Searching over pressure for a target lattice parameter a in Ge3C5 (Cm)

Using GFN1-xTB in tblite, I searched for the pressure that brings the lattice parameter a of Ge3C5 (Cm) to 12.65 Å, within 0.04 Å. The settings are limited to 0, 1.5, 3 and 6 GPa, so any run has to use one of them.

I began with a run at 3 GPa and got 12.14 Å.
The value so far is too low. Since pressure usually shortens the lattice parameters, I moved to 1.5 GPa, which gave 12.36 Å.
A linear estimate from the last two runs points to about −0.5 GPa. I used 0 GPa, the closest available setting, and it gave 12.66 Å.
Since this lies within the tolerance, no further runs were needed. The search took three runs in total.